I look among 8 crystals that contain tin for one with a mean nearest-neighbour distance of 3.1015 Å, to within 0.0200 Å. Each candidate is calculated in turn with PET-OMat-S in UPET.

The mean atomic mass is already known for every candidate:

| candidate | structure | mean atomic mass (u) |
|---|---|---|
| ZnSnAsP | Cc | 72.50 |
| Ge2SnN4 | Cc | 45.71 |
| SnPbTeSe | R3m | 133.12 |
| Zn2HgSn3P6 | P-4m2 | 72.78 |
| SnTeO4 | Cmmm | 51.72 |
| BaNaSnBiO6 | F-43m | 58.40 |
| CeCo2GeSn | I4mm | 89.87 |
| Ca2ZrSnS6 | P2_1/c | 48.25 |

Among crystals that contain tin, a higher mean atomic mass has mostly gone with a larger mean nearest-neighbour distance in earlier results, so I let the mean atomic mass guide my choice. First candidate: Zn2HgSn3P6. Its mean nearest-neighbour distance comes out as 2.4811 Å. That is below the target. I move to a higher mean atomic mass and take SnPbTeSe (133.12 u), which gives 3.0942 Å. It matches 3.1015 Å within the tolerance, so this is the crystal I wanted.